Search over 14 crystals that contain oxygen for a density of 5.01 g/cm³, within 0.20 g/cm³. Method: PBEsol. Program: SIESTA 5.4.2. One candidate per run. For every candidate, the mean atomic mass is already known. It is listed below.

| candidate | structure | mean atomic mass (u) |
|---|---|---|
| Ba2TiSnO6 | P4/mmm | 53.72 |
| TiO2 | P6_422 | 26.62 |
| Cu4SiSnO8 | P2/m | 37.78 |
| WMoO5 | Amm2 | 51.40 |
| MgZn3O4 | Cmmm | 35.56 |
| HfWO5 | I4mm | 63.19 |
| ScNbPb2O6 | Amm2 | 64.83 |
| Ba2HfPbO6 | P4/mmm | 75.63 |
| VGaO4 | Cmmm | 30.78 |
| GaTlSeO | Pmm2 | 92.27 |
| SiO2 | P3_221 | 20.03 |
| Hf2TiVO8 | P2 | 48.65 |
| MgCd4O5 | R-3m | 55.39 |
| ReW2MoO12 | P4mm | 52.61 |

Earlier results for crystals that contain oxygen show that a higher mean atomic mass mostly goes with a higher density. This guides the choice. First candidate: GaTlSeO, with 6.82 g/cm³. That is too high. So the next candidate has a lower mean atomic mass: Ba2HfPbO6, with 75.63 u. It gives 8.29 g/cm³. Ba2HfPbO6 goes against the rule of thumb. Its result is further from the target. The mean atomic mass alone does not decide. The search continues. Since the value is above the target, Cu4SiSnO8 is chosen for its lower mean atomic mass (37.78 u). Result: 6.19 g/cm³. Too high, so the search moves to a lower mean atomic mass. SiO2 has 20.03 u and gives 2.73 g/cm³. The last two results, joined by a straight line, point to a mean atomic mass of about 31.73 u. VGaO4, at 30.78 u, is the closest left. It gives 5.13 g/cm³. This is the one that was looked for, with the target of 5.01 g/cm³ met.